The question is which of 12 crystals that contain zinc reaches a band gap of 3.0 eV, with a tolerance of 0.1 eV. Candidates are calculated individually with LDA in GPAW. Before the present calculations, each structure was relaxed with PBEsol. The following table gives the known mean atomic mass of each candidate.

```
candidate	mean atomic mass (u)
ZnSnTe2 (I4/mcm)	109.8
MgZnSi2O6 (Cm)	24.2
MgZnGe2O6 (R3)	33.1
Zn3HgS4 (P3m1)	65.6
BaZnAsF (P4/nmm)	74.2
MgZnS2 (P3m1)	38.5
ZnBeS2 (P-4m2)	34.6
MgZnCdTe3 (P6_3mc)	97.5
ZnSnSb2 (I-42d)	106.9
Nb2ZnCdSe7 (C2)	83.3
CaZnC2O6 (R-3)	22.5
Zn4SiGeO8 (P3m1)	35.0
```

The candidates are crystals that contain zinc. For such crystals that contain zinc, earlier results link a higher mean atomic mass with a smaller band gap in most cases. The choice relies on this link.

The search starts with BaZnAsF, which gives 0.1 eV.

The result is too low, so the next candidate has a lower mean atomic mass: CaZnC2O6, at 22.5 u. It gives 3.9 eV.

Joining the two most recent results by a straight line indicates a mean atomic mass of about 34.7 u. Among those left, ZnBeS2 (34.6 u) lies nearest and gives 3.0 eV.

This crystal meets the target, which ends the search.